The question is which of 11 crystals of space group Cmcm that contain oxygen has a band gap of 1.8 eV, within 0.3 eV. The band gap is calculated with HSE06 in VASP 6.6.1, for one candidate at a time. The structures used here come from an earlier relaxation with r2SCAN. The table lists each candidate with its mean atomic mass, which is already known.

```
candidate  mean atomic mass (u)
WO3                        58.0
Ba2SrO3                    68.4
CaTi2O5                    27.0
MgSO4                      20.1
MgSiO3                     20.1
Ca4BiAsO                   65.7
SrPdS2O                    54.8
SrPtS2O                    72.6
VInO4                      38.3
SrNiS2O                    45.3
SrO2                       39.9
```

Among crystals of space group Cmcm that contain oxygen, the mean atomic mass and the band gap mostly move in opposite directions. So a higher mean atomic mass points to a smaller band gap. This guides the next choice.

The first candidate is SrO2. Its band gap comes out as 4.4 eV.

This is too high. So the next candidate should have a higher mean atomic mass. It is WO3, with a mean atomic mass of 58.0 u. It gives 2.4 eV.

A linear estimate from the last two results places the target near a mean atomic mass of 63.4 u. The closest remaining candidate is Ca4BiAsO (65.7 u). It gives 1.7 eV.

The value is close enough to 1.8 eV. This crystal is therefore the answer.